We wanted to find the strain along [0001] under uniaxial stress at which the volume per atom of Li2TaNbO6 (R3) came to 10.66 Å³, within 0.01 Å³, and answered this with PET-OMat-S+D3(BJ) calculations in UPET 0.3.1. Runs could be carried out only at -1.6, -0.8, 0, +0.8 and +1.6 %, so the search was restricted to these settings.

We began at −1.6 % and obtained 10.56 Å³.

At this stage the value was too low. It is known that stretching a crystal usually gives it more volume. The search therefore continued with −0.8 %, and the result was 10.59 Å³.

A straight line through the last two runs reached the target at about +1.07 %. The nearest available setting was +0.8 %, which gave 10.66 Å³.

The value was within the tolerance of the target, which ended the search.

All runs from this exercise are collected in the following table in the order in which they were made.

```
strain (%)  volume per atom (Å³)
−1.6                       10.56
−0.8                       10.59
0.8                        10.66
```